Here is the question. At which biaxial strain in the (100) plane does the mean nearest-neighbour distance of Fe2Ni5Pt (Pmmm) reach 2.4696 Å, within 0.0040 Å? We answer it with EAM calculations in LAMMPS 22 Jul 2025. Nothing between the listed points is computed. The available settings are -3.6, -2.4, -1.2 and 0 %.

At -2.4 %, the first run gives 2.4381 Å. The value came out too low. What we know is that stretching a crystal usually moves its atoms apart. So 0 % is the sensible next step. It gives 2.4922 Å. A linear estimate from the last two points puts the target near -1.0 %. We run at -1.2 %, the closest available setting. That gives 2.4690 Å. That is close enough to the target. The search took three runs.